# Target effective electron mass in crystals that contain sodium

The task is to find, among 11 crystals that contain sodium, one with an effective electron mass of 0.304 mₑ, within 0.030 mₑ. Candidates are calculated one by one with PBE in ABINIT 10.8.3. Below are the candidates with their minimum direct gap, taken from earlier calculations.

| candidate | structure | minimum direct gap (eV) |
|---|---|---|
| Na6BrCl5 | Cmmm | 4.792 |
| Na2TaNbO6 | R3 | 2.757 |
| KNaTe2H2 | Pm | 2.141 |
| NaAsF6 | Fm-3m | 5.108 |
| Na3Li3Sb2 | P3m1 | 0.903 |
| Na3BrO | Pm-3m | 1.883 |
| NaBiSeS | R3m | 1.480 |
| NaSbF6 | Fm-3m | 4.889 |
| NaPSeS | R3m | 1.166 |
| Na3Li3P2 | P3m1 | 1.081 |
| NaAlSi2N4 | I-4 | 3.490 |

Earlier results for crystals that contain sodium show that a larger minimum direct gap mostly goes with a larger effective electron mass. This guides the choice among these candidates.

NaAlSi2N4 is calculated first and gives 0.772 mₑ. Above target. We move to a smaller minimum direct gap and calculate NaPSeS, at 1.166 eV. This gives 0.183 mₑ. A straight line through the two latest results hits the target at a minimum direct gap of roughly 1.643 eV. The best match left is NaBiSeS with 1.480 eV. Its value is 0.200 mₑ. Since the result is too low, the next choice is KNaTe2H2, with a larger minimum direct gap of 2.141 eV. The calculation gives 0.303 mₑ. Its result meets the target of 0.304 mₑ. This crystal is the answer.